The biaxial strain in the plane normal to [001] required for a target pressure in MgB2 (P6/mmm)

At which biaxial strain in the plane normal to [001] does MgB2 (P6/mmm) attain a pressure of -3.8 GPa, to within 0.3 GPa? This was determined from PBE calculations performed with the unnamed code. Calculations are available only at the following settings: -2.5, -2, -1, -0.5, +0.5, +1, +1.5, +2.5 and +3 %.

We began at -0.5 %, which yields 1.6 GPa.

Because stretching a crystal lowers the pressure in it, a value that is too high indicates on which side the target lies. The next run was therefore made at +1.5 % and yielded -4.4 GPa.

Since the target falls between the values obtained at -0.5 % and +1.5 %, we chose +1 %, which lies between them. This yields -3.0 GPa.

Between the neighbouring settings +1 % and +1.5 %, the computed values enclose the target of -3.8 GPa, yet both lie outside the tolerance. The best available result is therefore that of +1.5 %, -4.4 GPa. On linear interpolation, the target would be reached at approximately +1.29 %.